Take 10 crystals with the half-Heusler structure. We're looking for a longitudinal speed of sound of 5.40 km/s, to within 0.10 km/s. We compute one candidate at a time, with PET-OMat-S in UPET 0.3.1. Here's the mean atomic mass of each candidate. That part is known already.

| candidate | mean atomic mass (u) |
|---|---|
| LaNiBi | 135.5 |
| MgCuSb | 69.9 |
| CdCuSb | 99.2 |
| AlCoCu | 49.8 |
| TiPdSi | 60.8 |
| VRuSb | 91.3 |
| TbNiSb | 113.1 |
| TaGaPt | 148.6 |
| NbNiSi | 59.9 |
| VIrSi | 90.4 |

Earlier results for crystals with the half-Heusler structure show a pattern. Those with a higher mean atomic mass mostly have a lower longitudinal speed of sound. We use that to pick the next candidate. First candidate: NbNiSi. Result: 6.28 km/s. Above target. Next is VRuSb, whose mean atomic mass is higher, at 91.3 u. We get 5.00 km/s. Put a straight line through the last two results. It puts the target at a mean atomic mass of about 81.5 u. Of those left, VIrSi comes closest, at 90.4 u. It gives 5.37 km/s. So the answer is VIrSi, with 5.37 km/s. We needed three runs to get there.